Screening crystals that contain phosphorus for a target effective electron mass

Which of 9 crystals that contain phosphorus has an effective electron mass of 0.057 mₑ, within 0.010 mₑ? The effective electron mass is calculated with optB88-vdW in CP2K for one candidate at a time.

Earlier calculations give the following values of minimum direct gap for the candidates.

```
candidate          minimum direct gap (eV)
Al8AsP7 (R3)                          0.95
Al6GaAs6P (R3m)                       1.32
AlB7P8 (Pmm2)                         0.66
Al3AsP2 (P3m1)                        2.42
Al3BAs2P2 (P3m1)                      0.64
Al3In2As3P2 (R3m)                     0.64
AlInAsP (P3m1)                        0.49
Al4As3P (P-43m)                       1.61
B2PN (P-6m2)                          0.62
```

The choice relies on earlier results for crystals that contain phosphorus: where the minimum direct gap is larger, the effective electron mass is mostly larger.

First candidate: Al6GaAs6P. Its effective electron mass is 0.110 mₑ. A candidate with a smaller minimum direct gap should bring the value down. The next one is AlB7P8, whose minimum direct gap is 0.66 eV, and it gives 0.341 mₑ. AlB7P8 moves the value away from the target. The rule of thumb fails here, and minimum direct gap is not the only factor. The search continues. A candidate with a smaller minimum direct gap should bring the value down. The next one is AlInAsP, whose minimum direct gap is 0.49 eV, and it gives 0.063 mₑ. With a target of 0.057 mₑ, this crystal meets the criterion, and no further crystals are needed.